The aim is to find the thickness of a film with (11-20) faces at which the minimum direct gap of GaBN2 (P3m1) reaches 2.40 eV, within 0.02 eV. This is determined by a series of r2SCAN calculations in VASP. Within this study, a crystal can be evaluated at 4.3, 5.7, 7.2 and 8.6 Å only.

At 5.7 Å, the initial calculation yields 2.25 eV. The result lies below the target. To establish which way to proceed, the calculation is repeated at 7.2 Å, with the result 2.41 eV. This is within the tolerance around the target, and no further runs are needed. The search required two runs in total.